Which of these 14 crystals of space group P-3m1 has a transverse speed of sound of 3.392 km/s, within 0.090 km/s? I calculate the transverse speed of sound one candidate at a time, with PET-OMAD-S in UPET 0.3.1.

Known volumes per atom of the candidates, from earlier calculations:

```json
[
  {"candidate": "Al3Co2Ir", "volume per atom (Å³)": 12.05},
  {"candidate": "HfNbAlN3", "volume per atom (Å³)": 10.15},
  {"candidate": "InAuPd2", "volume per atom (Å³)": 16.68},
  {"candidate": "CuPtSb2", "volume per atom (Å³)": 19.90},
  {"candidate": "CsRb2I3", "volume per atom (Å³)": 42.81},
  {"candidate": "Mg2SnS3", "volume per atom (Å³)": 19.54},
  {"candidate": "BaMg2As2", "volume per atom (Å³)": 26.50},
  {"candidate": "Ti3Ru2Os", "volume per atom (Å³)": 14.19},
  {"candidate": "Hf4Ta2CN5", "volume per atom (Å³)": 11.16},
  {"candidate": "Ca3TlCd2", "volume per atom (Å³)": 27.12},
  {"candidate": "ZnBe2Cu3", "volume per atom (Å³)": 10.52},
  {"candidate": "ZrCu2Sb2", "volume per atom (Å³)": 20.19},
  {"candidate": "Zr2HfN3", "volume per atom (Å³)": 11.64},
  {"candidate": "CaAl2Ga2", "volume per atom (Å³)": 21.77}
]
```

I rely on a trend seen in earlier results for crystals of space group P-3m1: a larger volume per atom usually means a lower transverse speed of sound.

The first calculation, for Ca3TlCd2, gives 1.953 km/s. Below target. The next choice is Al3Co2Ir, with a smaller volume per atom of 12.05 Å³, giving 3.353 km/s. So this is the one, and I stop here.